It is to be determined at which pressure a density of 2.410 g/cm³ ± 0.020 g/cm³ is obtained for Al3B5N8 (P-6m2). rev-vdW-DF2 calculations are run in VASP 6.6.1 for this. Only the settings 0, 2, 4, 6 and 8 GPa can be used for the runs.

At 0 GPa, a value of 2.267 g/cm³ is found in the first run.

Because pressure raises the density, a value that is too low indicates on which side the next setting should lie. The setting 4 GPa was taken and yielded 2.535 g/cm³.

A straight line through the last two runs reaches the target at about 2.1 GPa. The nearest available setting, 2 GPa, gives 2.423 g/cm³.

The target of 2.410 g/cm³ is reached within the tolerance. No further settings were tried.